### Minimum direct gap of SiS2 (I-42d) as a function of thickness of a film with (110) faces

The aim is to find the thickness of a film with (110) faces at which SiS2 (I-42d) has a minimum direct gap of 2.424 eV to within 0.007 eV. Each run is a PBEsol calculation in VASP 6.6.1. Runs are restricted to 7.6, 9.5, 11.4 and 13.3 Å, with no intermediate settings possible.

The search begins at 13.3 Å, with a result of 2.447 eV. Since the first run, at the extreme setting, came out too high, the search can only move in one direction. 9.5 Å comes next and gives 2.405 eV. The results at 9.5 Å and 13.3 Å bracket the target. A run at 11.4 Å, in between, yields 2.425 eV. This is within the tolerance, so the search ends after three runs.